I need the pressure at which LaCuS2 (P2_1/c) has a minimum direct gap of 1.142 eV, with a tolerance of 0.010 eV. To find it I ran rVV10 calculations in Quantum ESPRESSO at several settings. The crystal structures were relaxed beforehand with PBEsol. For this check, calculations are possible at 0, 4, 8 and 16 GPa only, and I cannot add intermediate settings.

At 0 GPa the result is 1.258 eV.

The first run was at the end of the setting range, and its value was too high. With only one direction left, I moved to 8 GPa, which gave 1.147 eV. This value is acceptable, and I stopped the search.